Biaxial strain in the (001) plane as a handle on the volume per atom of Sc2AlN3 (Immm)

We look for the biaxial strain in the (001) plane at which Sc2AlN3 (Immm) has a volume per atom of 10.831 Å³, within 0.050 Å³, using PBEsol in VASP. Runs are possible only at the following settings: -3, -1.5, 0, +1.5 and +3 %.

We start at 0 % and obtain 10.322 Å³. The value so far is too low. Since stretching a crystal usually gives it more volume, the next run uses +1.5 %, which gives 10.567 Å³. A straight line through the last two runs reaches the target at about +3.1 %. The nearest available setting is +3 %, which gives 10.822 Å³. This is within the tolerance, so the search ends here.